### Determination of the thickness of a film with (001) faces that gives SiO2 (P4_12_12) a prescribed minimum direct gap

The minimum direct gap of SiO2 (P4_12_12) depends on the thickness of a film with (001) faces. The setting at which it reaches 4.068 eV, within 0.010 eV, is located here by calculations with PBE+D3(BJ) in SIESTA 5.4.2. These calculations start from structures that had been relaxed with PBEsol. The available settings are restricted to 5.3, 10.6, 15.8 and 21.1 Å, and no intermediate values can be computed.

A first calculation at 10.6 Å yields 3.962 eV.

This is too low. Since a single run does not show in which direction to proceed, a second run is made at 21.1 Å. It gives 4.063 eV.

The deviation from the target is within the tolerance, and the search ends here.